## A search among crystals of four elements for a given formation energy

To find a crystal among 8 crystals of four elements whose formation energy equals −0.409 eV/atom within 0.080 eV/atom, we calculated the formation energy candidate by candidate using PBEsol in VASP 6.6.1.

For each candidate, the mean nearest-neighbour distance obtained in earlier calculations is given in the table below.

```
candidate,mean nearest-neighbour distance (Å)
LiLa4GaO8 (C2/m),2.126
CsKB6H6 (F-43m),1.503
Al9AgIrRu (P4mm),2.703
Co3RuSi2Ge2 (Cm),2.342
SrCaC2O6 (R-3),1.522
TaNbMo2C2 (P3m1),2.128
Al2In2Sb3P (P3m1),2.602
ZrTi2NbSi8 (Amm2),2.512
```

Earlier results for crystals of four elements link a larger mean nearest-neighbour distance to a higher formation energy in most cases, and this tendency served as a guide in choosing among them.

The first candidate, SrCaC2O6, gives a formation energy of −2.353 eV/atom.

The value falls short of the target, and we therefore selected Co3RuSi2Ge2, whose mean nearest-neighbour distance of 2.342 Å is larger. Its calculation gives −0.405 eV/atom.

The crystal thus meets the target of −0.409 eV/atom within the tolerance and is the one the search was aimed at.